## Finding the pressure that gives AlBN2 (P-62m) a wanted band gap

We want the band gap of AlBN2 (P-62m) to be 2.268 eV, within 0.030 eV, and vary the pressure to get there. The calculations use rev-vdW-DF2 in VASP. The calculations are limited to 0, 1, 2 and 4 GPa, and no other settings are possible.

Run 1 is at 0 GPa. It gives 2.551 eV.

First run: extreme setting, value too high. Only the settings on one side remain, so 1 GPa comes next. Result: 2.390 eV.

The linear estimate from the last two runs is about 1.8 GPa. The nearest setting that can be used is 2 GPa. It gives 2.249 eV.

Since this lies within the tolerance, the setting is accepted and the search ends.